Goal: find the pressure at which the band gap of NaTaO3 (Pnma) reaches 4.78 eV, within 0.01 eV. We run HSE06@PBE calculations in GPAW 26.7.0. We take structures that were relaxed beforehand with PBEsol, not with the method of these calculations. We can run the calculations only at 0, 2, 4, 6 and 8 GPa.

Starting point 0 GPa. Result: 4.51 eV. At the extreme setting tried first, the value is too low, so only one direction is open. The next run takes 2 GPa and returns 4.59 eV. Drawing a straight line through the last two points puts the target near 6.8 GPa. At 6 GPa, the nearest option, we obtain 4.74 eV. The linear estimate from the last two runs points to 7.1 GPa. We run at 8 GPa, the closest setting we have, and get 4.81 eV. The search ends here without a setting that fits. Results for 6 GPa and 8 GPa lie on either side of 4.78 eV, and neither is close enough. Of the two, 8 GPa is closest, giving 4.81 eV. Interpolating linearly between them gives about 7.1 GPa.